I want to find the biaxial strain in the (0001) plane at which La (hcp) has a volume per atom of 38.91 Å³, within 0.07 Å³. For this, I run r2SCAN calculations in VASP 6.6.1. I can run the calculations only at the following settings: -0.8, 0, +0.8 and +1.6 %.

Run 1 is at +0.8 %. It gives 38.44 Å³.

The result so far is too low. Since stretching a crystal usually gives it more volume, I move to +1.6 %, which gives 38.90 Å³. This is close enough to 38.91 Å³, so no further run is needed.